# Finding the share of Sb replaced by As that gives CaInSb (R3m) a chosen maximum zone-centre vibration frequency

This record follows a search for the share of Sb replaced by As that brings the maximum zone-centre vibration frequency of CaInSb (R3m) to 201.5 cm⁻¹, within 2.0 cm⁻¹. All runs used PET-OMAD-S in UPET 0.3.1. Calculations are available only at the following settings: 0, 25, 50, 75 and 100 %.

At 25 %, the first run gives 196.7 cm⁻¹.

The result is below the target. A single run does not tell us the direction, so a second one follows at 50 %, giving 202.6 cm⁻¹. This meets the target within the tolerance. In total the search took two runs.